Among 13 films that contain sodium, the one with a band gap of 1.751 eV, within 0.200 eV, is sought. The band gap is calculated for one candidate at a time with LDA in GPAW.

The mean nearest-neighbour distance of each candidate, known from earlier calculations, is listed in the following table.

```
candidate        crystal structure                    film  mean nearest-neighbour distance (Å)
Na2ZnAlSi2(100)                  –  8 Å, Zn at the surface                               2.6402
Na2AlTlSi2(100)                  –  8 Å, Tl at the surface                               2.6995
NaAlSeS(11-20)                 R3m                  12.6 Å                               2.4567
NaLuS2(11-20)                 R-3m                   7.6 Å                               2.5770
Na2S(110)             antifluorite                  11.3 Å                               2.7194
NaCNO(11-20)                   R3m                   5.2 Å                               1.4580
NaLaO2(11-20)                 R-3m                   5.4 Å                               2.2975
NaYF4(11-20)                  R-3m                   5.7 Å                               2.1597
NaZn2Ga2(100)               I4/mmm                   4.0 Å                               2.5577
Na3Bi(0001)               P6_3/mmc                   4.8 Å                               3.0321
NaF(001)                 rock salt                  11.3 Å                               2.2545
NaTiAsCl(11-20)                R3m                   5.2 Å                               2.4677
NaNbSeS(11-20)               P-6m2                   3.4 Å                               2.5391
```

Candidates were chosen with reference to earlier results for films that contain sodium, which show that a larger mean nearest-neighbour distance mostly goes with a smaller band gap.

The search is started with NaZn2Ga2(100), which gives 0.000 eV.

This result is too low, so a crystal with a smaller mean nearest-neighbour distance is taken next: NaF(001), with a mean nearest-neighbour distance of 2.2545 Å. It gives 5.958 eV.

Based on a straight line through the last two values, the target lies at a mean nearest-neighbour distance of approximately 2.4686 Å. The closest candidate not yet calculated is NaTiAsCl(11-20), at 2.4677 Å, and its result is 0.000 eV.

From a linear estimate, a mean nearest-neighbour distance of about 2.4050 Å is expected to give the target. The calculation is therefore performed for NaAlSeS(11-20) (2.4567 Å), the closest remaining candidate, giving 1.853 eV.

As this value lies within the tolerance of the target, the search among the crystals was concluded with this candidate.